Sought: which of 8 films that contain oxygen has an ionisation energy of 7.1 eV, within 0.1 eV. The ionisation energy is calculated with PBEsol+D3(BJ) in GPAW 26.7.0, one candidate at a time. The crystal structures had been relaxed with a different method, LDA, before these calculations. The candidates and their band gap, taken from earlier calculations:

| candidate | crystal structure | film | band gap (eV) |
|---|---|---|---|
| Si4SO7(110) | – | 12 Å, S at the surface | 3.104 |
| SiO2(010) | Cc | 12.8 Å | 1.845 |
| MgZnO2(11-20) | R-3m | 8.9 Å | 1.211 |
| Mg2ZnO3(100) | P2_1/m | 5.1 Å | 0.980 |
| Si5Se2O8(001) | – | 9 Å, Se at the surface | 2.302 |
| GaInO3(0001) | R-3 | 18.6 Å | 1.889 |
| BaSrCuBrO2(11-20) | R3m | 8.2 Å | 1.579 |
| Si4SeO7(110) | – | 12 Å, Se at the surface | 2.544 |

Among films that contain oxygen, a larger band gap has mostly gone with a higher ionisation energy in earlier results. The choice is guided by this.

The first candidate is MgZnO2(11-20), with an ionisation energy of 4.8 eV. The value lies below the target. A larger band gap is therefore sought, and Si5Se2O8(001), at 2.302 eV, gives 6.5 eV. A straight line through the last two points meets the target at a band gap of about 2.687 eV. Si4SeO7(110) is taken as nearest, at 2.544 eV, and gives 6.6 eV. Below target, so the next candidate has a larger band gap: Si4SO7(110) at 3.104 eV, giving 7.1 eV. This crystal matches the target, so the search is stopped. Total: four runs.